### Crystal selection by mean nearest-neighbour distance among crystals that contain tellurium

Target: mean nearest-neighbour distance of 3.049 Å, tolerance 0.020 Å. Candidates: 11 crystals that contain tellurium. Method: PET-OMAD-S. Program: UPET 0.3.1. Calculations are made one candidate at a time. Each candidate is listed with its mean atomic mass, which does not need to be calculated.

| candidate | mean atomic mass (u) |
|---|---|
| Pb6Te3Se2S (C2/m) | 151 |
| HgSn2Pb3Te6 (C2/m) | 152 |
| Ge3Te2Se (P-3m1) | 92 |
| GeSnTe2 (C2/m) | 112 |
| Zn2Cd2TeSe3 (Pm) | 90 |
| Mg4TeSe3 (R3m) | 58 |
| Mg6WTeO12 (R-3) | 32 |
| SnTeSe (P3m1) | 108 |
| MgTe2 (Pa-3) | 93 |
| Cu2Te (I4_1/amd) | 85 |
| Cd2TeSe (I-42d) | 108 |

Earlier results for crystals that contain tellurium show that those with a higher mean atomic mass mostly have a larger mean nearest-neighbour distance. This guides the choice of candidates.

The search begins with Ge3Te2Se, which gives 2.874 Å.

Since the value falls short of the target, the search moves to a higher mean atomic mass. GeSnTe2, at 112 u, gives 3.008 Å.

The value is too low. Pb6Te3Se2S, with its higher mean atomic mass of 151 u, is calculated next and yields 3.053 Å.

The value lies within the tolerance around the target of 3.049 Å, so this crystal is the one sought.